The question is at which biaxial strain in the (0001) plane the Fermi velocity of Hf (hcp) reaches 4.048 ×10⁵ m/s, within 0.020 ×10⁵ m/s. Calculations with AM05 in VASP 6.6.1 answer it. Runs are available only at -2, -1, 0, +1 and +2 %.

The search starts at +2 %. The result is 4.124 ×10⁵ m/s. The starting setting was the most extreme one available. Its value exceeded the target. Settings on the far side do not exist, so the search moved the other way. With +1 %, the value is 4.049 ×10⁵ m/s. No further runs are needed. The tolerance is met.